To find a formation energy of -0.363 eV/atom, within 0.020 eV/atom, among 11 crystals that contain silver, I ran r2SCAN calculations in VASP 6.6.1 for one candidate after another.

Earlier calculations provide the mean nearest-neighbour distance for every candidate, as shown in the following table.

```
candidate,mean nearest-neighbour distance (Å)
In3AgSe2N2 (P-4m2),2.3515
AgSbTe2 (R-3m),3.0268
In4Ag3 (Amm2),2.9288
CsAg2BrCl2 (Cmcm),2.7708
LiZn3Ag4 (Im-3m),2.7133
AgPbAsS3 (P2_1/c),2.3975
Al12CuAgIr2 (P3m1),2.5319
Ag2HgSiTe3Se (Cm),2.5287
AlAgPtRh (Pmmm),2.7079
In3Ag (P4/mmm),3.0737
LiAg3 (P6_3/mmc),2.8399
```

Earlier results for crystals that contain silver show that those with a larger mean nearest-neighbour distance mostly also have a higher formation energy, and this is used to guide the choice of candidates. For the first candidate, In3Ag, the formation energy comes out as 0.007 eV/atom. The value is too high. Moving to a smaller mean nearest-neighbour distance, the next candidate was LiAg3, with 2.8399 Å, and it gave -0.122 eV/atom. Draw a straight line through the last two points. It reaches the target at a mean nearest-neighbour distance of roughly 2.4031 Å. AgPbAsS3, at 2.3975 Å, is the closest match left. It gives -0.357 eV/atom. With this result, the crystal sought has been found, after three runs.